### Adjusting the pressure to set the mean nearest-neighbour distance of InP (zinc blende)

We want to find the pressure at which InP (zinc blende) has a mean nearest-neighbour distance of 2.5705 Å, give or take 0.0030 Å. The runs use GFN1-xTB in tblite 0.8.0. We can run the calculation at 0, 1.5, 3 and 6 GPa, and at no other setting.

We start at 0 GPa and obtain 2.5872 Å. The result so far is too high, and pressure usually brings the atoms closer together. On that basis the search continues with 3 GPa, which returns 2.5530 Å.

Drawing a straight line through the last two results, we expect the target at about 1.5 GPa. The nearest setting we can use is 1.5 GPa, and it gives 2.5691 Å. The result lies within the tolerance, which completes the search after three runs.